### Exercise: screening crystals of the WC type by Debye temperature

We look for a crystal with a Debye temperature of 407 K, give or take 20 K, among 10 crystals of the WC type. The calculations use PBE in VASP 6.6.1 and are done for one candidate at a time. We start from known values. The mean nearest-neighbour distance of each candidate has been calculated before, and the table shows the results.

```
candidate  mean nearest-neighbour distance (Å)
MoC                                       2.20
WN                                        2.21
TaN                                       2.24
VN                                        2.06
NbN                                       2.23
CoRh                                      2.60
CdPd                                      2.84
MoSb                                      2.74
NbP                                       2.55
ZnCd                                      2.91
```

Since earlier results for crystals of the WC type show the Debye temperature mostly falling as the mean nearest-neighbour distance rises, we choose candidates with this in mind.

1. The first candidate is NbP, and its Debye temperature comes out as 551 K.
2. This is too high, so we turn to a crystal with a larger mean nearest-neighbour distance: MoSb, with 2.74 Å. It gives 348 K.
3. From a straight line through the last two results we estimate a mean nearest-neighbour distance of 2.68 Å. The nearest candidate left is CoRh, with 2.60 Å, giving 463 K.

At this point the search stops without a match. From the results so far and the rule that guided the search, the crystal we want should have a mean nearest-neighbour distance between 2.60 Å and 2.74 Å, yet none of the untried candidates falls in that range. The closest result came from CoRh, with 463 K.